Goal of this workflow: among 8 crystals that contain iron, find one whose Fermi velocity is within 0.050 ×10⁵ m/s of 3.351 ×10⁵ m/s. The candidates are calculated one at a time in VASP at the rev-vdW-DF2 level. We started from structures that had been relaxed with PBEsol. For every candidate the mean atomic mass is known in advance, as shown here.

```
candidate	mean atomic mass (u)
FeCoNi (P3m1)	58
MnFeNiPt (P4mm)	91
Fe2AsBr (P-6m2)	67
FeCo3 (P4/mmm)	58
FeCoNiPt (Pmmm)	92
Fe2CoNi (P4/mmm)	57
Fe2GeP (P-6m2)	54
Fe3Sn (Fm-3m)	72
```

Among crystals that contain iron, a higher mean atomic mass has mostly gone with a higher Fermi velocity in earlier results, and the search uses this to choose candidates.

The first candidate is FeCo3, and its Fermi velocity comes out at 3.157 ×10⁵ m/s.

We need to go up, so we try Fe2AsBr, whose mean atomic mass of 67 u is higher. The calculation gives 2.025 ×10⁵ m/s.

With Fe2AsBr, the result moved away from the target. The mean atomic mass is a useful guide here, but not a complete one. We need to go up, so we try FeCoNiPt, whose mean atomic mass of 92 u is higher. The calculation gives 3.417 ×10⁵ m/s.

Going by a straight line through the last two points, the target should sit at a mean atomic mass of about 91 u. The best match still available is MnFeNiPt, with 91 u. Its result is 3.340 ×10⁵ m/s.

This crystal meets the target within the tolerance. The search took four runs in total.